Task: among 10 films that contain barium, find one with an ionisation energy of 5.8 eV, within 0.2 eV. Each candidate is calculated separately with PBE0@PBE in GPAW 26.7.0. The crystal structures were relaxed beforehand with PBE, a different method from the one used for these values. From earlier calculations, the band gap is already known for each candidate:

| candidate | crystal structure | film | band gap (eV) |
|---|---|---|---|
| Ba4In2Te2S5(100) | P4/mbm | 4.2 Å | 3.243 |
| BaLaGaO4(100) | I4mm | 9.9 Å | 4.229 |
| BaCl2(111) | fluorite | 4.3 Å | 7.059 |
| BaSb2O6(11-20) | P-31m | 10.8 Å | 4.628 |
| BaHgO2(11-20) | R-3m | 8.4 Å | 4.383 |
| BaSeS(010) | Cc | 7.4 Å | 2.731 |
| BaBrCl(100) | P4/nmm | 4.9 Å | 7.124 |
| BaSrS2(001) | – | 12 Å, Ba at the surface | 3.919 |
| BaGa2As2(010) | P2_1/c | 15.2 Å | 1.671 |
| BaMg2P2(11-20) | P-3m1 | 8.8 Å | 2.851 |

To pick the next candidate, we use a trend seen in earlier results for films that contain barium: a larger band gap mostly comes with a higher ionisation energy.

First, Ba4In2Te2S5(100) is calculated, giving 5.5 eV.

The result is too low, so the search moves to a larger band gap. For BaSrS2(001), with 3.919 eV, the value is 4.9 eV.

For BaSrS2(001), the value moved the wrong way. The band gap alone does not decide the outcome, so we keep going. Since the result is too low, we pick a crystal with a larger band gap, namely BaSb2O6(11-20) (4.628 eV), and get 8.7 eV.

Drawing a straight line through the last two results gives a band gap of about 4.087 eV. The closest remaining candidate is BaLaGaO4(100), at 4.229 eV, which gives 5.9 eV.

That is within the tolerance, so this crystal is the answer, found after four runs.